The task is to find the biaxial strain in the (001) plane that brings the effective hole mass of WMoO6 (P2_1/m) to 1.683 mₑ, within 0.005 mₑ, with LDA calculations in SIESTA 5.4.2. Structural relaxation had been carried out separately, with rev-vdW-DF2. Calculations are available only at 0, +0.75, +1.5 and +2.25 %.

The first run, at 0 %, gives 1.654 mₑ.

The first run, at the extreme end of the available settings, gives a value below the target, so only the settings on one side remain. The next is +0.75 %, which gives 1.680 mₑ.

This lies within the tolerance, and the search ends after two runs.